# Crystals of space group Pc that contain nitrogen: finding a crystal by its density

Which of these 10 crystals of space group Pc that contain nitrogen reaches a density of 3.72 g/cm³? A miss of up to 0.10 g/cm³ is allowed. We compute the density of one candidate after another, using PET-OMat-S in UPET.

We start from the mean atomic mass, which is known for all candidates:

\begin{tabular}{lr}
\hline
candidate & mean atomic mass (u) \\
\hline
Ga3InN4 & 47.50 \\
Zn2GeSnN4 & 47.27 \\
Zn2SiSnN4 & 41.70 \\
Mg2SiGeN4 & 25.67 \\
Ga3AlN4 & 36.52 \\
Mg2SiSnN4 & 31.43 \\
Mg2GeSnN4 & 37.00 \\
ZnCd2WN4 & 66.26 \\
MgZnSi2N4 & 25.24 \\
HfZn2SnN4 & 60.50 \\
\hline
\end{tabular}

For crystals of space group Pc that contain nitrogen, earlier results link mean atomic mass and density. Where the mean atomic mass is higher, the density is mostly higher too. That steers the search.

Start with Mg2SiSnN4. The calculated density is 4.17 g/cm³. That is too high. So we pick a crystal with a lower mean atomic mass: Mg2SiGeN4, whose mean atomic mass is 25.67 u. It gives 3.72 g/cm³. Mg2SiGeN4 gives 3.72 g/cm³, which meets the target of 3.72 g/cm³. That took two runs.